Which of the crystals of space group P2_1/c has the wanted band gap

There are 10 crystals of space group P2_1/c to choose from. The aim is a band gap of 0.86 eV, within 0.10 eV. Candidates are calculated one after the other with r2SCAN in the unnamed code.

Earlier calculations give the mean nearest-neighbour distance of each candidate. The table lists them.

| candidate | mean nearest-neighbour distance (Å) |
|---|---|
| AuO | 2.0134 |
| RhP2 | 2.2516 |
| Al4RuOs | 2.5664 |
| Ag2Te | 2.8656 |
| NiPtGe2 | 2.3894 |
| HgP4 | 2.2442 |
| Na2Be2O3 | 1.7962 |
| MgInPO5 | 1.6986 |
| HfSe2 | 2.6630 |
| HfNbO4 | 2.0493 |

We use a rule from earlier results for crystals of space group P2_1/c. In these crystals, the band gap mostly falls as the mean nearest-neighbour distance rises. So a larger mean nearest-neighbour distance points to a smaller band gap.

Ag2Te is the first candidate. It gives a band gap of 0.00 eV.

This is below the target. A smaller mean nearest-neighbour distance should help. HfSe2 has a mean nearest-neighbour distance of 2.6630 Å, and its result is 0.88 eV.

This is within the tolerance of the target. This crystal is the one we were looking for.